The biaxial strain in the (001) plane at which the density of ZrHfO4 (I4_1/a) equals 7.560 g/cm³, to within 0.020 g/cm³, is found by calculations in SevenNet with SevenNet-l3i5. Only the following settings are available for calculation: 0, +1.5, +3 and +4.5 %.

The search begins at 0 %, where the value is 8.020 g/cm³. With the value too high, the next setting is chosen on the side indicated by physics: stretching a crystal usually lowers its density. This gives +1.5 %, with the result 7.833 g/cm³. The linear estimate from the last two runs is about +3.7 %. The next run is at the nearest setting, +3 %, and gives 7.654 g/cm³. Right direction, too short a step. The next run, at +4.5 %, gives 7.548 g/cm³. The tolerance is met, so no further run is needed.